Searching crystals with the rock-salt structure that contain nitrogen for a target lattice parameter a

The question is which of 8 crystals with the rock-salt structure that contain nitrogen has a lattice parameter a of 3.97 Å within 0.03 Å. To answer it, we calculate the lattice parameter a with WC in Quantum ESPRESSO 7.5, taking the candidates one by one. We already know the mean atomic mass of all the candidates, and it is given in the following table.

```
candidate  mean atomic mass (u)
LaN                          76
GaN                          42
InN                          64
TiN                          31
ZrN                          53
YN                           51
FeN                          35
ScN                          29
```

Since earlier results for crystals with the rock-salt structure that contain nitrogen mostly pair a higher mean atomic mass with a larger lattice parameter a, we can use the mean atomic mass to steer the search among these candidates. The first candidate is InN, and the calculation gives a lattice parameter a of 4.65 Å. Since the result is too high, FeN comes next. Its mean atomic mass of 35 u is lower. The calculation gives 3.99 Å. This crystal thus meets the target of 3.97 Å within the tolerance, and the search is complete after two runs.